# Finding a wanted ionisation energy among sheets that contain cadmium

Using the unnamed code with PBE+D3(BJ), we go through 8 sheets that contain cadmium, one at a time, to find an ionisation energy of 7.852 eV within 0.060 eV. From earlier calculations we already know the mean nearest-neighbour distance of each candidate:

| candidate | form | mean nearest-neighbour distance (Å) |
|---|---|---|
| MgCdI4 | 2 layers | 2.938 |
| MgCdCl4 | 5 layers | 2.542 |
| CdCl2 | 3 layers | 2.492 |
| CdMoTeO6 | single layer | 1.874 |
| CaCdBr4 | 3 layers | 2.824 |
| CaCdI4 | 3 layers | 3.038 |
| CdBr2 | parallel, Br over Cd | 2.797 |
| ZnCd3Se4 | 5 layers | 2.621 |

Earlier results give us a hint for sheets that contain cadmium. Those whose mean nearest-neighbour distance is larger mostly have an ionisation energy that is lower, so we pick candidates with that in mind. For CdBr2, the first candidate, we obtain 7.197 eV. Too low. We move to MgCdCl4, whose mean nearest-neighbour distance is smaller at 2.542 Å, and get 7.859 eV. This crystal is the one we were looking for, and the search stops here.